Calculations with PET-OMat-S, performed in UPET, are used to locate the pressure at which Si3Ge (P2_1/m) has a minimum optical phonon frequency of 67.1 cm⁻¹, within 0.4 cm⁻¹. Calculations are available only at the following settings: 0, 1.5, 3 and 4.5 GPa.

At 1.5 GPa, the starting point, the calculation returns 70.6 cm⁻¹. Too high, then, though one run cannot tell which way to adjust. A second run at 3 GPa produces 67.4 cm⁻¹. With this result inside the tolerance, the search is complete after two runs.